InAs (zinc blende): isotropic strain required for a given pressure

Problem: at which isotropic strain does the pressure of InAs (zinc blende) reach -1.4 GPa, within 0.3 GPa? Calculations with PBEsol in the unnamed code answer this. The calculations are restricted to the settings -3, -2.5, -2, -1.5, -1, -0.5, +0.5, +1, +1.5, +2, +2.5 and +3 %.

At +3 %, the first run yields -4.0 GPa. With the value too low, the next setting is chosen on the side indicated by physics: compressing the lattice raises the pressure. This gives +1.5 %, with the result -2.2 GPa.

A straight line through the last two runs reaches the target at about +0.83 %. The nearest available setting is +1 %, which gives -1.5 GPa. The tolerance is met, so no further run is needed.